At which biaxial strain in the (110) plane does the minimum direct gap of HfO2 (P4_2/nmc) come to 6.116 eV, within 0.010 eV? This is determined here by calculations with G0W0@PBE, carried out in ABINIT. Before these calculations, all structures were relaxed with PBE. Runs can be performed at -3, -2, -1 and 0 %, and at no settings in between.

Starting from 0 %, the first result is 6.368 eV. The opening run sat at one end of the available settings, and the value it produced was too high. The remaining candidates all lie on one side, so -2 % comes next. Its result is 6.226 eV. A linear estimate from the last two results places the target near -3.5 %, so the next run is at -3 %, the closest available setting. It yields 6.111 eV. That value is close enough to the target of 6.116 eV, and no further runs are needed.